Among 16 crystals of two elements, we search for one whose density equals 2.55 g/cm³ to within 0.40 g/cm³. Each candidate is calculated in turn with PBE in VASP. The known mean atomic mass of each candidate is shown below.

```
candidate    structure  mean atomic mass (u)
BeS              Fd-3m                  20.5
Ca3P        Cu3Au type                  37.8
B2N              P-6m2                  11.9
Ru4B              C2/m                  83.0
IrBi3       Cu3Au type                 204.8
ZrC            WC type                  51.6
FeO2            P6/mmm                  29.3
Al4Ni           I4/mmm                  33.3
BF                Cmmm                  14.9
BiH3             Pm-3n                  53.0
TaSi2           I4/mmm                  79.0
TaSi2      cubic Laves                  79.0
PtSb2         fluorite                 146.2
YbSe4            Pm-3m                  97.8
NaH               Pmmn                  12.0
MgBr              R-3m                  52.1
```

Earlier results give a useful pointer here: among crystals of two elements, those with a higher mean atomic mass tend, in most cases, to have a higher density as well.

For PtSb2, the first candidate, the calculated density is 9.92 g/cm³. Since the value is too high, we move to a crystal with a lower mean atomic mass, namely Ca3P at 37.8 u. Its result is 2.32 g/cm³. This meets the target: Ca3P has a value of 2.32 g/cm³, and the search is complete after two runs.